## Strain along [100] under uniaxial stress and the minimum direct gap of K2S2ClO4F (Pm)

At which strain along [100] under uniaxial stress does the minimum direct gap of K2S2ClO4F (Pm) reach 1.748 eV, within 0.007 eV? PBEsol calculations in VASP are used to find out. Runs are available only at -3, -2, -1 and 0 %.

We begin at 0 % and obtain 1.834 eV. The first result, obtained at the outermost setting, exceeds the target. All remaining settings therefore lie in one direction, and the next run, with -1 %, gives 1.790 eV. From the last two runs, a straight line places the target at roughly -2.0 %, so the nearest available setting, -2 %, is run next and gives 1.746 eV. The result matches the target of 1.748 eV within the tolerance, so the search stops after three runs.